### Target ionisation energy in films that contain oxygen

We search 11 films that contain oxygen for an ionisation energy of 7.186 eV, within 0.100 eV. One candidate is calculated at a time, with PBE0 in the unnamed code. Before these calculations, all structures had been relaxed with PBE. The table lists the band gap of each candidate from earlier calculations.

| candidate | crystal structure | film | band gap (eV) |
|---|---|---|---|
| MgCoO2(100) | Pmn2_1 | 9.8 Å | 3.7 |
| V2Cd2O7(110) | C2/m | 16.6 Å | 4.8 |
| ZnCd3O4(010) | C2/m | 4.9 Å | 1.7 |
| FeSiO3(001) | C2/c | 9.9 Å | 2.1 |
| ScPO4(100) | I-4 | 5.7 Å | 7.3 |
| MgGeO3(001) | C2/m | 22.9 Å | 3.8 |
| MgAlInO4(11-20) | R3m | 6.6 Å | 4.0 |
| Sr2TiSnO6(100) | I4/m | 5.6 Å | 5.2 |
| Mg2CdO3(10-10) | P-3m1 | 10.8 Å | 1.4 |
| ZrTi3O8(100) | Cmmm | 9.9 Å | 3.7 |
| ScAl2InO6(010) | P2_1/c | 5.1 Å | 4.5 |

For films that contain oxygen, earlier results link the two properties. Those with a larger band gap mostly have a higher ionisation energy. The next candidate is chosen on this basis.

The first candidate is Mg2CdO3(10-10). Its ionisation energy comes out as 4.523 eV. This is too low. So a crystal with a larger band gap is next: ScAl2InO6(010), with 4.5 eV. It gives 7.583 eV. A straight line through the last two results points to a band gap of about 4.1 eV. So MgAlInO4(11-20), with 4.0 eV, is next. This gives 7.218 eV. This crystal is the match. The search took three runs.